Screening crystals that contain aluminium by minimum direct gap

One at a time, 8 crystals that contain aluminium are calculated with LDA in CP2K until one shows a minimum direct gap of 3.422 eV, within 0.100 eV.

Listed below is the volume per atom of each candidate, taken from earlier calculations.

| candidate | volume per atom (Å³) |
|---|---|
| Mg2Al2Se5 (P-3m1) | 22.7 |
| Al4Sb3As (P-43m) | 26.8 |
| Al3AsP2 (Cm) | 20.7 |
| AlGaB2N4 (P3m1) | 8.2 |
| Al4SbAs3 (R3m) | 23.8 |
| Al3AsP2 (Pmn2_1) | 20.7 |
| Al2GaIn2Sb5 (Imm2) | 30.3 |
| Al2GaN3 (I4/mmm) | 8.5 |

The choice is guided by earlier results for crystals that contain aluminium: in these, a larger volume per atom mostly comes with a smaller minimum direct gap.

The first candidate is Al4Sb3As, and its minimum direct gap comes out as 1.087 eV. Next, because the value is too low, comes Al2GaN3, whose volume per atom of 8.5 Å³ is smaller. Its result is 3.437 eV. The crystal thus meets the target within the tolerance, and the search ended.